The question to be answered is at which biaxial strain in the (001) plane the mean nearest-neighbour distance of MgZn5O6 (Cm) reaches 2.017 Å, within 0.001 Å. It is answered by calculations with MACE-MPA-0 in MACE. Only a limited set of settings is available for the calculations, namely 0, +0.8, +1.6 and +2.4 %.

First, the calculation is carried out at 0 %. The result is 1.997 Å.

The next setting is fixed by the observation that stretching a crystal usually moves its atoms apart. As the present value is too low, the run is made at +0.8 %. It gives 2.004 Å.

Drawing a straight line through the two most recent results places the target at about +2.29 %. The calculation is carried out at +2.4 %, the setting closest to this, giving 2.017 Å.

The target of 2.017 Å is thus met within the tolerance, and the search is complete after three runs.